### Finding the biaxial strain in the (100) plane that gives Zn5TeSe4 (I-4m2) a target density

Target: a density of 5.405 g/cm³ for Zn5TeSe4 (I-4m2), within 0.010 g/cm³. The setting varied is biaxial strain in the (100) plane, and each run is carried out with PBE+D3(BJ) in CP2K 2026.2. Calculations can be carried out only at -2, -1, 0, +1 and +2 %, so any answer is restricted to these settings.

The search begins with a run at 0 %. The result is 5.335 g/cm³. Because stretching a crystal usually lowers its density and the current value is too low, the workflow selects -1 % as the next setting. It returns 5.401 g/cm³. The value of 5.401 g/cm³ at -1 % is within tolerance, so the search is complete after two runs.